## Locating the strain along [11-20] under uniaxial stress at which SiO2 (P6_422) attains a target uniaxial stress

At which strain along [11-20] under uniaxial stress does SiO2 (P6_422) attain a uniaxial stress of −1.2 GPa (tolerance 0.1 GPa)? This is addressed with PET-OMAD-S calculations performed in UPET. Calculations are available only at the following settings: -1, -0.5, +0.5 and +1 %.

The first setting, +0.5 %, yields 0.6 GPa. The result so far is too high. Given that more stretching needs more tensile stress, −0.5 % is chosen next and yields −0.6 GPa. The linear estimate is −1.00 %. The nearest setting, −1 %, is calculated next and gives −1.2 GPa. This agrees with the target within the tolerance. The search ends after three runs.